This section searches 10 nitrogen-doped crystals that contain oxygen for a substitution energy of 4.6 eV, with a tolerance of 0.1 eV. The substitution energy is calculated for each candidate in turn, with MACE-MPA-0+D3(BJ) in MACE.

The following values of change in volume per atom come from earlier calculations on the candidates.

```
candidate	crystal structure	defect	change in volume (%)
K2O	P-3	N-doped, cell of 27 atoms	1.489
HfSi2SnO8	Cmm2	N-doped, cell of 24 atoms	0.715
La2O3	P-3m1	N-doped, cell of 30 atoms	0.485
LiCuAg6O4	I222	N-doped, cell of 24 atoms	-0.285
SrBi2O6	P-31m	N-doped, cell of 27 atoms	0.101
SnO2	P4_2/mnm	N-doped, cell of 48 atoms	-0.017
MgZnCdO3	Cm	N-doped, cell of 24 atoms	0.474
RbLaTiO4	I4mm	N-doped, cell of 35 atoms	0.730
Nb4Ag2O11	R3c	N-doped, cell of 34 atoms	0.080
MgO	I4/mmm	N-doped, +0.8% biaxial strain in the (001) plane, cell of 54 atoms	0.223
```

Among nitrogen-doped crystals that contain oxygen, a larger change in volume per atom has mostly gone with a higher substitution energy in earlier results, and the search uses this as a guide. The first candidate is N-doped LiCuAg6O4, with a substitution energy of 2.8 eV. The result is below the target. The next candidate, N-doped RbLaTiO4, has a larger change in volume per atom of 0.730 % and gives 4.8 eV. Joining the last two results with a straight line points to a change in volume per atom of roughly 0.628 %. Of those left, N-doped HfSi2SnO8, at 0.715 %, is nearest. It gives 4.8 eV. Since the value is too high, the search turns to a smaller change in volume per atom, choosing N-doped La2O3 (0.485 %). It gives 4.7 eV. Since the value is within the tolerance, this crystal is the answer, and no further crystals need to be checked.